For TiCoGe (P31m), the goal is a lattice parameter a of 6.18 Å within 0.01 Å, and the share of Ge replaced by Si that gives it is sought through PBE calculations in the unnamed plane-wave code. Only the settings 0, 33.3, 66.7 and 100 % were available for the runs.

With the setting at 33.3 %, the first result is 6.11 Å. Since the value is below the target and a single run gives no direction, a second run follows at 0 %, giving 6.18 Å. With this value inside the tolerance, the search stops after two runs.